# Searching films that contain germanium for a wanted work function

We looked for a crystal among 12 films that contain germanium whose work function is 4.721 eV, with a tolerance of 0.060 eV. Each candidate was calculated in turn with PBEsol in GPAW. The table below lists the mean nearest-neighbour distance of each candidate, taken from earlier calculations.

```
candidate,crystal structure,film,mean nearest-neighbour distance (Å)
ZrGe(100),Pnma,7.0 Å,2.6354
CaBe2Ge2(110),P4/nmm,8.0 Å,2.4423
Ti2SiGe(010),C2/m,9.1 Å,2.5974
ZrSiGe(110),F222,8.9 Å,2.6283
HfTiSi2Ge2(100),C2,4.3 Å,2.5033
Ta3Si2Ge4(001),C2,13.4 Å,2.5939
ZrAgGe(001),I4/mmm,14.3 Å,2.7316
Hf3Co2Ge3(001),Cmcm,19.7 Å,2.4906
Si2Ge5C(11-20),P3m1,5.6 Å,2.2362
BaPtGe(001),P2_13,10.1 Å,2.6415
Ba6SiGe3Pb2(010),–,"8 Å, Pb at the surface",3.0021
IrRu2Ge(110),–,"8 Å, Ge at the surface",2.6540
```

Previous results for films that contain germanium suggest that the mean nearest-neighbour distance and the work function tend to move in opposite directions: a larger mean nearest-neighbour distance mostly means a smaller work function. We let this guide our choice.

We started with Hf3Co2Ge3(001), which gives 4.532 eV. The value is below the target, so we picked CaBe2Ge2(110), which has a smaller mean nearest-neighbour distance (2.4423 Å). Its result is 3.942 eV. The result for CaBe2Ge2(110) is further from the target than before, which the rule of thumb did not predict. The mean nearest-neighbour distance is only part of the story, and the search goes on. With the last result too low, Si2Ge5C(11-20) follows (mean nearest-neighbour distance 2.2362 Å, which is smaller), and it gives 4.757 eV. Since this is within the tolerance of the target, we can stop here.